The task is to find the pressure that brings the mean nearest-neighbour distance of Ca3SbN (Pm-3m) to 2.526 Å within 0.003 Å. To this end, calculations were performed with PET-OMAD-S+D3(BJ) in UPET. Runs are possible at 0, 1.5, 3 and 4.5 GPa and at no other settings.

The initial run was made at 0 GPa and produced 2.561 Å. The value obtained so far is too high. Since pressure usually brings the atoms closer together, the next run was made at 1.5 GPa, which gives 2.543 Å. On a straight-line estimate through the last two results, the target lies at about 2.9 GPa. The next run was therefore made at 3 GPa, the nearest possible setting, and gave 2.525 Å. The search is therefore complete, having required three runs in total.